For SiC (P6_3mc), I searched for the biaxial strain in the (0001) plane that brings the density to 3.30 g/cm³ ± 0.01 g/cm³. All runs used Vashishta in LAMMPS. My runs are restricted to a fixed set of settings, namely -4.5, -3, -1.5 and 0 %.

Starting point: 0 %, result 3.23 g/cm³. The value so far is too low. Since stretching a crystal usually lowers its density, I moved to -3 %, which gave 3.37 g/cm³. From a straight line through the last two runs I expected the target near -1.5 %. The run at -1.5 %, the nearest setting, gave 3.30 g/cm³. The result lies within the tolerance of the target, so no further runs are needed.

For reference, I collect every run from this section below, in the order they were carried out.

```
strain (%)	density (g/cm³)
0	3.23
-3	3.37
-1.5	3.30
```